Matching a wanted change in volume per atom across scandium-doped crystals that contain oxygen

Sought among 13 scandium-doped crystals that contain oxygen: a change in volume per atom of 2.382 %, within 0.200 %. Candidates are calculated one at a time with PBEsol in VASP 6.6.1.

The distance to the site's neighbours of the candidates, from earlier calculations:

```json
[
  {"candidate": "LaAlO3", "crystal structure": "R-3c", "defect": "Sc-doped, cell of 40 atoms", "mean distance to neighbours (Å)": 2.031},
  {"candidate": "La2Pt2O7", "crystal structure": "Fd-3m", "defect": "Sc-doped, cell of 44 atoms", "mean distance to neighbours (Å)": 2.322},
  {"candidate": "ZrTiPb2O6", "crystal structure": "I4mm", "defect": "Sc-doped, cell of 40 atoms", "mean distance to neighbours (Å)": 2.114},
  {"candidate": "GaIn3O6", "crystal structure": "R3", "defect": "Sc-doped, cell of 40 atoms", "mean distance to neighbours (Å)": 2.139},
  {"candidate": "BaZrO3", "crystal structure": "cubic perovskite", "defect": "Sc-doped, cell of 40 atoms", "mean distance to neighbours (Å)": 2.104},
  {"candidate": "ZnO", "crystal structure": "wurtzite", "defect": "Sc-doped, cell of 36 atoms", "mean distance to neighbours (Å)": 1.992},
  {"candidate": "CrO2", "crystal structure": "P4_2/mnm", "defect": "Sc-doped, cell of 24 atoms", "mean distance to neighbours (Å)": 2.044},
  {"candidate": "TaNb3Al4O16", "crystal structure": "Immm", "defect": "Sc-doped, cell of 24 atoms", "mean distance to neighbours (Å)": 2.088},
  {"candidate": "Y2TaNbO8", "crystal structure": "C2", "defect": "Sc-doped, cell of 24 atoms", "mean distance to neighbours (Å)": 2.260},
  {"candidate": "CaIn2O4", "crystal structure": "spinel", "defect": "Sc-doped, cell of 28 atoms", "mean distance to neighbours (Å)": 2.035},
  {"candidate": "HfTiO4", "crystal structure": "Pmc2_1", "defect": "Sc-doped, cell of 24 atoms", "mean distance to neighbours (Å)": 2.036},
  {"candidate": "CuCrO2", "crystal structure": "C2/m", "defect": "Sc-doped, cell of 32 atoms", "mean distance to neighbours (Å)": 2.083},
  {"candidate": "SrHf2PbO6", "crystal structure": "I-42m", "defect": "Sc-doped, cell of 40 atoms", "mean distance to neighbours (Å)": 2.091}
]
```

Among scandium-doped crystals that contain oxygen, those with a larger distance to the site's neighbours have mostly had a smaller change in volume per atom in earlier results, which guides the search.

The first candidate, Sc-doped LaAlO3, gives 2.788 %. The value is above the target, so the next candidate has a larger distance to the site's neighbours. This is Sc-doped HfTiO4 (2.036 Å), which gives 3.730 %. Against the rule of thumb, the result for Sc-doped HfTiO4 moved away from the target. Distance to the site's neighbours alone does not decide it. Search continues. To bring the value down, the next candidate has a larger distance to the site's neighbours. This is Sc-doped SrHf2PbO6 at 2.091 Å, giving -0.439 %. Linear estimate: distance to the site's neighbours of about 2.054 Å. Closest remaining candidate Sc-doped CrO2 (2.044 Å) gives 2.931 %. Above the target, so a larger distance to the site's neighbours is tried next. Sc-doped CuCrO2, at 2.083 Å, gives 2.483 %. Close enough to 2.382 %, so this is the crystal sought.